Crystals of space group F-43m that contain germanium: picking a crystal with the desired band gap

The target is a band gap of 0.591 eV, with a tolerance of 0.030 eV, among 8 crystals of space group F-43m that contain germanium. Each candidate is calculated separately with MS2 in GPAW. For each candidate, the mean nearest-neighbour distance from earlier calculations is as follows.

| candidate | mean nearest-neighbour distance (Å) |
|---|---|
| LiMg2Ge | 2.896 |
| LiCd2Ge | 2.905 |
| HfMnIrGe | 2.659 |
| TiMnIrGe | 2.582 |
| ZrMnIrGe | 2.674 |
| LiIn2Ge | 3.020 |
| Ca2LiGe | 3.159 |
| SiGeO4 | 1.634 |

The choice follows a trend seen in earlier results for crystals of space group F-43m that contain germanium: those with a larger mean nearest-neighbour distance mostly have a smaller band gap. The search begins with HfMnIrGe, which gives 0.377 eV. Too low. The next candidate is TiMnIrGe, whose mean nearest-neighbour distance is smaller at 2.582 Å, and it gives 0.588 eV. With this result inside the tolerance, the search is complete after two runs.